### Screening films with (010) faces by electron affinity

To find a crystal with an electron affinity of 5.06 eV, within 0.06 eV, among 12 films with (010) faces, we calculate the electron affinity of the candidates one by one, with r2SCAN in VASP. For the structures themselves we relied on a previous relaxation with PBEsol.

From earlier calculations we already know the band gap of every candidate. They are collected here.

| candidate | crystal structure | film | band gap (eV) |
|---|---|---|---|
| IrSbTe(010) | Pca2_1 | 12.8 Å | 0.55 |
| Ga2HgSe2(010) | C2/m | 3.7 Å | 1.48 |
| AlInB2Sb4(010) | Cm | 4.0 Å | 1.18 |
| AuSe(010) | C2/m | 7.5 Å | 0.00 |
| Ge3TeSeS(010) | Cm | 4.0 Å | 1.18 |
| Ga2In3AsP4(010) | Imm2 | 8.1 Å | 1.24 |
| In3SbAsP(010) | Imm2 | 10.9 Å | 0.83 |
| MgCd3S4(010) | P2_1/m | 9.5 Å | 0.35 |
| ZnGeN2(010) | P2_1/c | 6.4 Å | 1.80 |
| Bi4Te3S3(010) | Cm | 4.2 Å | 1.65 |
| Li2AlGaO4(010) | C2/m | 7.1 Å | 3.20 |
| Cd3HgGe4N8(010) | – | 14 Å, Hg at the surface | 1.30 |

Earlier results for films with (010) faces show that those with a larger band gap mostly have a smaller electron affinity, and this guides the choice. First we calculate IrSbTe(010) and obtain 4.51 eV. The value falls short, so we go to AuSe(010), whose band gap of 0.00 eV is smaller. We obtain 5.04 eV. With this crystal the target of 5.06 eV is met, and the search ends after two runs.